The question here is which strain along [0001] under uniaxial stress brings the density of GaInSbAs (R3m) to 5.587 g/cm³, within 0.005 g/cm³. I ran PBEsol in VASP to find it. The available runs cover -2, -1, 0, +1 and +2 % and nothing in between.

Starting at 0 %, I obtain 5.535 g/cm³. At this point the value was too low, and it is known that stretching a crystal usually lowers its density. Following that, I tried −1 %, which gave 5.561 g/cm³.

A linear estimate gives about −2.0 %. The nearest available setting is −2 %, and there the value is 5.585 g/cm³. This result meets the target within the tolerance, and three runs were enough.

Below is the full set of runs mentioned above, from first to last.

```
strain (%)  density (g/cm³)
0                     5.535
−1                    5.561
−2                    5.585
```